The task is to find, among 14 films with (10-10) faces, a crystal whose electron affinity is 5.3 eV to within 0.1 eV. Each candidate is calculated in turn with PBEsol, using VASP.

The table below lists the band gap of every candidate, taken from earlier calculations.

\begin{tabular}{lrrr}
\hline
candidate & crystal structure & film & band gap (eV) \\
\hline
GaInS3(10-10) & R32 & 7.4 Å & 1.444 \\
YAuO2(10-10) & P6\_3/mmc & 12.2 Å & 2.505 \\
Sr2MgH6(10-10) & P-3m1 & 4.7 Å & 1.171 \\
In3Sb2As(10-10) & – & 12 Å, As at the surface & 0.506 \\
YF3(10-10) & P-3m1 & 17.0 Å & 7.199 \\
SiGe2Sn(10-10) & P6\_3mc & 3.6 Å, H-capped & 1.152 \\
AlGa5N6(10-10) & P31m & 9.5 Å & 2.052 \\
MgZn5O6(10-10) & P31m & 4.9 Å & 1.911 \\
Ga2SbP(10-10) & – & 8 Å, P at the surface & 0.626 \\
AlAs(10-10) & wurtzite & 17.4 Å & 1.466 \\
Ce2ZrO6(10-10) & P-3m1 & 13.0 Å & 1.810 \\
LaYO3(10-10) & R32 & 6.9 Å & 2.821 \\
CdO(10-10) & wurtzite & 9.4 Å & 0.365 \\
Mg2Zn3CdO6(10-10) & P31m & 9.9 Å & 1.567 \\
\hline
\end{tabular}

For films with (10-10) faces, earlier results suggest that a larger band gap mostly goes with a smaller electron affinity. This trend helps us decide which candidate to try next. Our first choice is MgZn5O6(10-10). Its electron affinity is 4.3 eV. Because the value is below the target, we look for a smaller band gap and take In3Sb2As(10-10) (0.506 eV). Its result is 4.3 eV. Too low. A crystal with a smaller band gap should bring us closer, so we try CdO(10-10) with 0.365 eV, which gives 5.3 eV. This matches the target of 5.3 eV, so the search stops after three runs.